Goal: find the biaxial strain in the (001) plane at which the mean nearest-neighbour distance of Ti2Cd (I4/mmm) reaches 2.7876 Å, within 0.0010 Å. Calculated with PBEsol in VASP 6.6.1. We can compute at -0.8, 0, +0.8 and +1.6 % and at no other settings.

First run at 0 %: 2.7967 Å. Value too high at this point. Stretching a crystal usually moves its atoms apart, so we try -0.8 % next. The run gives 2.7878 Å. This meets the target of 2.7876 Å. Done after two runs.